Which of 12 crystals that contain manganese has a volume per atom of 12.4 Å³, within 0.2 Å³? We calculate the volume per atom for one candidate at a time, using MACE-MPA-0 in MACE 0.3.16.

The table below gives the mean atomic mass of each candidate, which is known in advance.

| candidate | mean atomic mass (u) |
|---|---|
| Mn3CoIr2Ge6 (Cmmm) | 87.0 |
| Mn3Ga2Co6Sn (P-3m1) | 64.7 |
| Nb2MnCrP2 (Pmn2_1) | 59.1 |
| Mn2Si5 (P4/mmm) | 35.8 |
| LiMnPO4 (Fdd2) | 22.4 |
| MnMoAsP (P3m1) | 64.2 |
| VMn3 (Cu3Au type) | 53.9 |
| MnAgPtGe (F-43m) | 107.6 |
| MnNiSb (I-4m2) | 78.5 |
| MnCo2B (Pnma) | 45.9 |
| Mn2Co3Pt3 (P-4m2) | 109.0 |
| MnFe4Co3 (Cmm2) | 56.9 |

A trend from earlier results guides the choice. Among crystals that contain manganese, those whose mean atomic mass is higher mostly have a volume per atom that is larger. The search opens with Mn2Co3Pt3, whose volume per atom turns out to be 13.5 Å³. The value is above the target. We therefore choose Mn3CoIr2Ge6, which has a lower mean atomic mass of 87.0 u, and obtain 15.6 Å³. The rule of thumb fails for Mn3CoIr2Ge6. Its result lies further from the target, so the mean atomic mass does not tell the whole story. We go on. We are above the target, so the next crystal should have a lower mean atomic mass. MnCo2B fits, with 45.9 u, and gives 9.6 Å³. The last two results define a straight line. It reaches the target at a mean atomic mass of roughly 65.1 u, so we take Mn3Ga2Co6Sn, with 64.7 u. The result is 12.4 Å³. We are now within the tolerance, so this is the crystal the search was meant to find.